# Finding a crystal with a given volume per atom among crystals that contain barium

The target is a volume per atom of 14.027 Å³ with a tolerance of 0.400 Å³, among 10 crystals that contain barium. Calculations use SevenNet-l3i5+D3(BJ) in SevenNet 0.13.0, one candidate at a time.

Known values of mean atomic mass for all candidates:

```
candidate           mean atomic mass (u)
BaCaSn2O6 (P4/mmm)                  51.1
BaAgAs (P6_3/mmc)                  106.7
BaO2 (I4/mmm)                       56.4
Ba2TiSnO6 (Fm-3m)                   53.7
BaMgAsF (P4/nmm)                    63.9
BaCdSO (R3m)                        74.4
BaTiAl2O6 (R32)                     33.5
Ba2Zr2Ti3O12 (R-3)                  41.7
BaNaCeSbO6 (F-43m)                  51.8
BaMgTi2O6 (R3m)                     35.3
```

The choice follows a trend from earlier results for crystals that contain barium: where the mean atomic mass is higher, the volume per atom is mostly larger as well. We begin with BaMgAsF. Its volume per atom comes out as 22.927 Å³. The value is too high. Moving to a lower mean atomic mass, we take BaMgTi2O6, whose mean atomic mass is 35.3 u, and obtain 12.551 Å³. A straight line through the last two results puts the target at a mean atomic mass of about 39.4 u. Of the remaining candidates, Ba2Zr2Ti3O12 comes nearest (41.7 u) and gives 12.837 Å³. The last result is below the target, so BaCaSn2O6 follows, whose mean atomic mass of 51.1 u is higher. It yields 13.801 Å³. This crystal is the match, and the search concludes.